The question is at which pressure the lattice parameter c of CaClF (P4/nmm) reaches 6.532 Å, within 0.010 Å. Calculations with PBEsol in Quantum ESPRESSO 7.5 answer it. The available settings are limited to 0, 2, 4 and 6 GPa.

The first setting tried is 0 GPa. The calculation gives 6.755 Å. At this point the value is too high. The relevant fact is that pressure usually shortens the lattice parameters. This points to 2 GPa as the next setting. The run gives 6.657 Å. A linear estimate from the last two runs puts the target near 4.6 GPa. The closest setting that can be used is 4 GPa. The run there gives 6.587 Å. A straight line through the last two runs reaches the target at about 5.6 GPa. The nearest available setting is 6 GPa. It gives 6.531 Å. The result lies within the tolerance. The search took four runs in total.